Pressure needed for a target minimum direct gap in NaLaZr2O6 (Pmm2)

Goal: find the pressure at which NaLaZr2O6 (Pmm2) has a minimum direct gap of 5.611 eV, within 0.020 eV. We use HSE06@PBE calculations in GPAW 26.7.0. The structures used here come from an earlier relaxation with PBE. Values are available at 0, 3, 6 and 9 GPa. Other settings have no entries.

We start at 6 GPa. This gives 5.662 eV. Too high. A single run gives no direction, so we try 3 GPa. The result is 5.718 eV. Drawing a straight line through the last two results puts the target near 8.7 GPa. The closest setting we can use is 9 GPa. The result is 5.575 eV. No available setting works. 6 GPa gives a result on one side of 5.611 eV and 9 GPa on the other. They are neighbours. Both miss the tolerance. The nearest result is 5.575 eV, from 9 GPa. Interpolating between the two gives about 7.8 GPa.